## Mean nearest-neighbour distance of InB2As3 (P-6m2) as a function of pressure

For InB2As3 (P-6m2), the pressure is varied until the mean nearest-neighbour distance lies within 0.001 Å of 2.161 Å. The mean nearest-neighbour distance at each setting is calculated with PBE+D3(BJ) in VASP. Runs are available only at 0, 1, 2 and 4 GPa.

At 0 GPa, the starting point, the result is 2.172 Å. The result so far is too high. Since pressure usually brings the atoms closer together, the next run uses 1 GPa, which gives 2.166 Å. A straight line through the last two runs reaches the target at about 1.8 GPa. The nearest available setting, 2 GPa, gives 2.161 Å. This is within the tolerance, and the search ends.